For Zn2GaAgSe4 (I-42m), we want to find the strain along [110] under uniaxial stress at which the transverse strain comes to 0.78 %, within 0.08 %. We answer this with calculations using r2SCAN in the unnamed plane-wave code. The settings available to us are limited to -2.4, -1.2, +1.2 and +2.4 %, so the search has to stay within these values.

The search starts at +1.2 %, where the result is -0.40 %.

Let us use what we know from physics. The current value is too low, and a crystal that is stretched in one direction usually shrinks across it. That points us toward -1.2 %, and the calculation gives 0.39 %.

The last two runs define a straight line, and that line reaches the target near -2.4 %. The closest setting on offer is -2.4 %. It gives 0.78 %.

We have reached 0.78 % within the tolerance, and the search ends here.